In-plane stress of AlInSbP (Pmm2) as a function of biaxial strain in the (001) plane

At what biaxial strain in the (001) plane does AlInSbP (Pmm2) have an in-plane stress of 1.5 GPa, within 0.2 GPa? Calculations with revPBE+D3(BJ) in VASP 6.6.1 answer this. Of all possible settings, only -2, -1, +1 and +2 % are covered by calculations.

The first run, at +1 %, gives 0.8 GPa.

So far the result is too low, and more stretching needs more tensile stress. The search therefore moves to +2 %, which gives 1.6 GPa. Here the result is close enough to 1.5 GPa to fall within the tolerance, which ends the search.